## Effect of thickness of a film with (110) faces on the minimum direct gap of CdGeAs2 (I-42d)

Target: a minimum direct gap of 0.527 eV for CdGeAs2 (I-42d), within 0.020 eV. Setting varied: thickness of a film with (110) faces. Method: PBEsol in the unnamed code. Values are available at 4.2, 8.4, 12.6 and 16.8 Å. Other settings have no entries.

Run 1 is at 8.4 Å. The result is 0.799 eV. This is too high. One run does not show which way to go, so a second run is made at 16.8 Å. It gives 0.519 eV. That is within the tolerance. In total the search took two runs.